Finding the pressure that gives LuAuSn (half-Heusler) a set volume per atom

We sought the pressure at which the volume per atom of LuAuSn (half-Heusler) reached 23.71 Å³ to within 0.04 Å³, using MACE-MPA-0 calculations in MACE 0.3.16. Only the settings 0, 1, 2 and 3 GPa were accessible to the calculations.

We started at 0 GPa, which gave 24.40 Å³. Because pressure lowers the volume per atom, and the value so far was too high, we moved to 2 GPa. It gave 23.91 Å³. Following a straight line through the previous two runs to about 2.8 GPa, we ran at the nearest setting, 3 GPa, and obtained 23.68 Å³. It was within the tolerance, so the search stopped there.

The runs are listed below in the order in which they were done.

| pressure (GPa) | volume per atom (Å³) |
|---|---|
| 0 | 24.40 |
| 2 | 23.91 |
| 3 | 23.68 |